# Finding the strain along [11-20] under uniaxial stress at which Li2TaNbO6 (R-3) reaches a target mean nearest-neighbour distance

This section seeks the strain along [11-20] under uniaxial stress that brings the mean nearest-neighbour distance of Li2TaNbO6 (R-3) to 2.008 Å, within 0.001 Å. The calculations are done with MACE-MPA-0 in MACE. Within this work, runs are possible at -3, -1.5, 0, +1.5 and +3 % and at no other settings.

With 0 % as the first setting, the result is 2.005 Å. It is known that stretching a crystal usually moves its atoms apart. With the present value too low, the next run therefore uses +3 %, which yields 2.011 Å.

Drawing a straight line through the last two results puts the target at about +1.5 %, so the next run is at +1.5 %, the nearest setting available. It gives 2.008 Å. With this value inside the tolerance, the search is complete after three runs.